### Selecting from crystals of space group Pmmn by formation energy

The search covers 12 crystals of space group Pmmn and looks for a formation energy of −0.22 eV/atom ± 0.02 eV/atom. Each candidate gets its own PET-OMAD-S calculation in UPET.

The mean atomic mass of each candidate, known beforehand, appears below.

```
candidate	mean atomic mass (u)
Ag3Sb	111.3
HfNb3Si4	71.2
OsB2	70.6
ZrTiSi2	48.8
ZrTiGe2	71.1
HfTi3Si4	54.3
CdSnSbI	119.9
Ag2PdSn	110.2
CdSnSbBr	108.2
ZrTiC2	40.8
Ag3Sn	110.6
TaAsP	95.6
```

Earlier results on crystals of space group Pmmn guide the selection. Where the mean atomic mass is higher, the formation energy is mostly higher as well. The first calculation treats HfTi3Si4 and yields −0.60 eV/atom. Since the value is too low, we choose TaAsP, whose mean atomic mass is higher at 95.6 u. Its result is −0.46 eV/atom. That is too low, so the next candidate has a higher mean atomic mass: CdSnSbI, at 119.9 u. It gives −0.19 eV/atom. The linear estimate from the last two results is a mean atomic mass of about 117.2 u. The nearest remaining candidate is Ag3Sb, at 111.3 u, which gives 0.02 eV/atom. For Ag3Sb, the value moves the wrong way. The mean atomic mass alone does not settle the outcome. Since the value is too high, we choose Ag2PdSn, whose mean atomic mass is lower at 110.2 u. Its result is −0.22 eV/atom. That is within the tolerance, so this crystal is the one sought. The search stops here.